## A search among crystals of space group P6/mmm for a given density

We want to find, among 13 crystals of space group P6/mmm, one whose density is 4.23 g/cm³ to within 0.20 g/cm³. Each candidate is calculated in turn with PBE in VASP 6.6.1. For guidance, the table below gives the known mean atomic mass of each candidate.

```
candidate  mean atomic mass (u)
ReSbC3                       69
WC                           98
Cs2H                         89
BeAlS3                       26
Na2PS                        27
Al2Ga                        41
ScS4                         35
AsTe2                       110
Ti2Sn                        71
Mn2AlCu3                     55
Be2S                         17
AlCl2F                       29
KLi4                         13
```

For crystals of space group P6/mmm, earlier results suggest that the mean atomic mass and the density mostly rise together, so those with a higher mean atomic mass tend to have a higher density. This guides the choice.

The search begins with AlCl2F, at 2.36 g/cm³. Because the result is too low, we choose Mn2AlCu3 next, whose mean atomic mass of 55 u is higher. Its value is 3.71 g/cm³. A straight line through the last two results puts the target at a mean atomic mass of about 65 u. Of the remaining candidates, ReSbC3 comes nearest with 69 u, and it gives 6.29 g/cm³. The search ends here without a match. Going by the results so far and the rule that guided the search, the crystal we are after should have a mean atomic mass between 55 u and 69 u, but none of the candidates we have not yet tried falls in that range. The closest result came from Mn2AlCu3, at 3.71 g/cm³.